## Finding a crystal with a wanted Debye temperature among crystals that contain zinc

The aim is to find, among 14 crystals that contain zinc, a crystal whose Debye temperature is 264 K within 4 K. Each candidate is calculated in turn with Stillinger-Weber in LAMMPS. From earlier calculations, the volume per atom of every candidate is already known.

```
candidate             volume per atom (Å³)
Zn6Se5S (P3m1)                        22.3
Zn4TeS3 (P3m1)                        22.2
ZnCdSe2 (Pmc2_1)                      25.1
Zn3Cd3Te4Se2 (Pm)                     29.0
Zn3CdTe3S (Pmm2)                      27.3
ZnCd2HgSe4 (P3m1)                     26.4
ZnCd7Se8 (P3m1)                       27.0
Zn2CdHg5Se4S4 (Amm2)                  25.1
ZnCdTeSe (Pmm2)                       28.0
Zn2Hg2Te3S (Pmm2)                     28.5
Zn2Cd4Te5S (P1)                       30.3
ZnS (P6_3mc)                          19.7
Zn2Cd2Se3S (Pm)                       24.4
Zn3CdHg2Te6 (Cm)                      31.0
```

Within crystals that contain zinc, volume per atom and Debye temperature mostly move in opposite directions in earlier results, with a larger volume per atom giving a lower Debye temperature. This guides which candidate comes next.

The first candidate is Zn2Hg2Te3S, and its Debye temperature comes out as 182 K. Too low, so the search moves to a smaller volume per atom. Zn6Se5S, at 22.3 Å³, gives 284 K. A linear estimate puts the target near a volume per atom of 23.5 Å³, so Zn2Cd2Se3S, the nearest remaining at 24.4 Å³, comes next. The result is 290 K. Zn2Cd2Se3S goes the wrong way, which shows that volume per atom is not all that matters. The search continues from here. Since the value is too high, ZnCd2HgSe4 follows, with its larger volume per atom of 26.4 Å³. The result is 229 K. The result is too low. Next is ZnCdSe2, whose volume per atom is smaller at 25.1 Å³, and it gives 262 K. Its result matches the target of 264 K within the tolerance, and the search stops after five runs.